## Finding the strain along [111] under uniaxial stress that gives BP (zinc blende) a chosen uniaxial stress

The question is which strain along [111] under uniaxial stress brings the uniaxial stress of BP (zinc blende) to -3.327 GPa, within 0.400 GPa. Runs with PBEsol in GPAW are used to find it. The search is restricted to -1, -0.5, +0.5 and +1 %, since runs are possible at these settings alone.

A first calculation is made at +1 %. It yields 4.029 GPa. The value obtained so far was too high. It is known that more stretching needs more tensile stress. The next run therefore used -0.5 %, on the side this points to. It gave -2.077 GPa.

A linear estimate puts the target at roughly -0.81 %. The nearest setting, -1 %, gives -4.199 GPa. The target of -3.327 GPa is not reached within the tolerance by any available setting. It lies between the results for -1 % and -0.5 %, which are neighbours in the range. The result for -1 % is nearer, at -4.199 GPa. A linear estimate puts the target at about -0.79 %.